The aim is to find the strain along [111] under uniaxial stress at which the band gap of AlP (zinc blende) reaches 1.39 eV, within 0.01 eV. Calculations with PBEsol in FLEUR MaX-R8.1 answer this. Structural relaxation preceded these calculations and was done with r2SCAN. Only the settings 0, +1.2, +2.4 and +3.6 % are accessible in the calculations.

A first calculation is made at 0 %. It yields 1.46 eV.
The first run was made at an extreme setting. Its result was too high. This left only the settings on one side as candidates. The next choice was +1.2 %, which gave 1.43 eV.
Drawing a straight line through the last two points places the target near +2.8 %. At +2.4 %, the nearest setting, the result is 1.39 eV.
This result lies within the tolerance, so the search ends here.